## Looking through crystals of three elements for a set value of Debye temperature

Using PET-OMat-S in UPET 0.3.1, we go through 13 crystals of three elements one at a time, looking for a Debye temperature of 267.7 K within 20.0 K.

We start from known values. Earlier calculations give the following volumes per atom:

```
candidate  structure  volume per atom (Å³)
YGaN2          P-4m2                14.953
Co3Ni3Sn2       Pmm2                12.961
FeNiPt2         Pmmm                13.162
Pb7TeSe6        C2/m                30.760
Ge2Pb5C3        Imm2                24.157
V5W2N7         P-6m2                 9.163
Si4GeC3        P-4m2                12.571
PdBiSb           P-1                24.913
TaNiSi2       Pmn2_1                13.404
GePb5C4         Imm2                21.517
LaSn2Pb       P4/mmm                28.898
MgHgSe2         P3m1                28.831
HfW2N3          P2/m                10.737
```

Earlier results give a guide for crystals of three elements: when the volume per atom is larger, the Debye temperature is mostly lower.

1. The first candidate is V5W2N7, and its Debye temperature comes out as 771.7 K.
2. That is too high, so next we take a crystal with a larger volume per atom: MgHgSe2, whose volume per atom is 28.831 Å³. It gives 179.9 K.
3. Going by a straight line through the last two points, a volume per atom of about 25.913 Å³ should hit the target. The nearest candidate left is PdBiSb (24.913 Å³), giving 144.7 K.
4. For PdBiSb, the value went the wrong way despite the rule of thumb. Clearly the volume per atom does not decide everything, and the search continues. Since the result is below the target, we pick GePb5C4, with a smaller volume per atom of 21.517 Å³. Result: 256.1 K.

This crystal meets the target, and we stop after four runs.